Exercise: at which strain along [0001] under uniaxial stress does the density of NbW3S8 (P-6m2) reach 6.986 g/cm³, within 0.010 g/cm³? Calculations with PBE+D3(BJ) in VASP 6.6.1 answer this. Runs are possible only at -2, -1, 0, +1 and +2 %.

A first run at +2 % yields 6.925 g/cm³. Because stretching a crystal usually lowers its density, a result that is too low calls for +1 % next. It gives 6.990 g/cm³. This lies within the tolerance, so the search ends after two runs.